We look for the biaxial strain in the (010) plane that brings the density of TaVO5 (P2_1/m) to 5.89 g/cm³ (tolerance 0.02 g/cm³), calculating with PBEsol in VASP. The choice is limited to -3, -1.5, 0, +1.5 and +3 %. Settings in between can't be run.

The first run, at 0 %, gives 5.77 g/cm³.

So far the result is too low. We know that stretching a crystal usually lowers its density. That points to -3 %, which gives 5.99 g/cm³.

A linear estimate from the last two points puts the target near -1.6 %. We run the closest available setting, -1.5 %, and get 5.88 g/cm³.

That is within the tolerance, so the search stops here.